## Fermi velocity of Rh (fcc) as a function of pressure

Which pressure gives Rh (fcc) a Fermi velocity of 6.23 ×10⁵ m/s within 0.01 ×10⁵ m/s? Calculations with PBEsol in Quantum ESPRESSO 7.5 answer this. No settings other than 0, 2, 4, 6 and 8 GPa can be run.

A first calculation at 4 GPa returns 6.29 ×10⁵ m/s.

The value is above the target. To see the direction of change, the next run is at 2 GPa, which gives 6.24 ×10⁵ m/s.

That matches the target of 6.23 ×10⁵ m/s within the tolerance, and the search stops here.